The question is which of 10 crystals that contain zirconium has a density of 7.092 g/cm³, within 0.200 g/cm³. I calculate the density with PBE in VASP, one candidate at a time.

Here is the known mean atomic mass of every candidate.

\begin{tabular}{lrr}
\hline
candidate & structure & mean atomic mass (u) \\
\hline
Ba2Zr2TiPbO9 & P3m1 & 57 \\
Zr2TiN3 & P2/m & 45 \\
ZrTiSi2Ge2 & C2 & 57 \\
Zr2HfNbO8 & I-42m & 48 \\
Y2Zr3Al3 & Amm2 & 67 \\
Zr2HfTa3N6 & P-62m & 82 \\
ZrHfMn & Imma & 108 \\
ZrZn3 & Cu3Au type & 72 \\
CaZrAl2O6 & P4/mmm & 28 \\
Zr3NbO8 & Pmm2 & 41 \\
\hline
\end{tabular}

Among crystals that contain zirconium, a higher mean atomic mass mostly goes with a higher density, according to earlier results. That guides which candidate I try. First comes Ba2Zr2TiPbO9. Its density is 6.631 g/cm³. The result falls short, so a crystal with a higher mean atomic mass comes next. For Y2Zr3Al3 (67 u) I get 4.902 g/cm³. Y2Zr3Al3 breaks the rule of thumb and lands further from the target. The mean atomic mass is only part of it. Since the result lies below the target, I pick ZrZn3, whose mean atomic mass is higher at 72 u. It gives 7.061 g/cm³. This meets the target 7.092 g/cm³ within the tolerance, and the search ends with this crystal.